**Screening crystals of space group P3m1 for a wanted value of the band gap**

The task is to find, among 9 crystals of space group P3m1, one with a band gap of 2.7 eV ± 0.1 eV. Candidates are calculated one after another with B3LYP in VASP. Structural relaxation was not part of these runs. It had been done before, with r2SCAN. The table gives the known mean atomic mass of all candidates.

```
candidate   mean atomic mass (u)
Cd4Te2SeS                 101.98
In2BN3                     47.08
Cd5HgTe3S3                103.47
Ga2InBN4                   40.14
Mg5HgTe3S3                 66.76
Al2BN3                     17.80
MgCdTe2                    97.98
Zn8TeSe3S4                 63.49
Mg8TeSe3S4                 42.95
```

For crystals of space group P3m1, earlier results suggest that the mean atomic mass and the band gap mostly move in opposite directions. Candidates with a higher mean atomic mass are therefore expected to have a smaller band gap.

1. The first run is for Al2BN3 and gives 6.3 eV.
2. Because the last result exceeds the target, MgCdTe2 is taken next for its higher mean atomic mass of 97.98 u. Its result is 2.5 eV.
3. Because the last result falls short of the target, Mg5HgTe3S3 is taken next for its lower mean atomic mass of 66.76 u. Its result is 1.6 eV.
4. This runs against the rule of thumb: the result for Mg5HgTe3S3 lies further from the target. The mean atomic mass is therefore not the only thing that matters, and the search proceeds. Since the value is too low, the next crystal should have a lower mean atomic mass. The choice is Mg8TeSe3S4, at 42.95 u, and it yields 2.7 eV.

This crystal is the one that was looked for, so the search ends here.